# Finding the strain along [001] under uniaxial stress that gives Al5AsP4 (I-4) a set uniaxial stress

Goal: a uniaxial stress of 1.055 GPa ± 0.200 GPa for Al5AsP4 (I-4), by varying the strain along [001] under uniaxial stress. Calculations: PET-MAD-S 1.6, UPET 0.3.1. Only the settings -2.4, -1.2, +1.2 and +2.4 % are available for runs.

The run at -2.4 % comes out at -1.845 GPa. So far the value is too low, and more stretching needs more tensile stress. This points to +1.2 %, giving 1.037 GPa. This lies within the tolerance. Done after two runs.